At which strain along [11-20] under uniaxial stress does the volume per atom of TiVN2 (R-3m) come to 8.923 Å³, within 0.010 Å³? This is answered with PBEsol in VASP. The available runs are limited to -2.4, -1.2, 0, +1.2 and +2.4 %.

A first run is made at 0 %. The result is 8.865 Å³. The result so far is too low. Since stretching a crystal usually gives it more volume, the next setting is +2.4 %. It gives 8.965 Å³. A straight line through the last two runs reaches the target at about +1.4 %. The nearest setting available is +1.2 %. It gives 8.917 Å³. This meets the target of 8.923 Å³ within the tolerance. The search is complete.